Searching crystals of space group Pm-3m for a given volume per atom

Here's a search through 12 crystals of space group Pm-3m for a volume per atom of 22.1 Å³ (tolerance 0.8 Å³). Each volume per atom is a PBEsol calculation in VASP, done one candidate at a time. Here are the candidates with their known mean atomic mass:

| candidate | mean atomic mass (u) |
|---|---|
| K4IBr3 | 65.4 |
| ZnFe3C | 49.0 |
| Nd3InN | 112.3 |
| SrMg3O4 | 28.1 |
| GeSn3Te4 | 117.4 |
| Li4HCl3 | 16.9 |
| K3AgBr4 | 68.1 |
| La3GaN4 | 67.8 |
| Na3SbTe4 | 87.6 |
| Y3TlP4 | 74.4 |
| BaCd3F8 | 52.2 |
| Sc3MoN | 49.0 |

Earlier results for crystals of space group Pm-3m show that a higher mean atomic mass mostly goes with a larger volume per atom, so that's a useful guide for picking the next candidate.

The first candidate is Li4HCl3, and its volume per atom comes out at 14.9 Å³. That's too low, so next is a crystal with a higher mean atomic mass: ZnFe3C, at 49.0 u. It gives 10.4 Å³. ZnFe3C went in the opposite direction to what the mean atomic mass suggested, so the mean atomic mass is only a rough guide. Since the result is below the target, I picked a crystal with a higher mean atomic mass, Na3SbTe4 with 87.6 u, and got 29.6 Å³. A straight-line fit to the last two points suggests a mean atomic mass of about 72.5 u. That makes Y3TlP4 (74.4 u) the best remaining pick, and it comes out at 22.3 Å³. Y3TlP4 meets the target with 22.3 Å³, against 22.1 Å³, after four runs.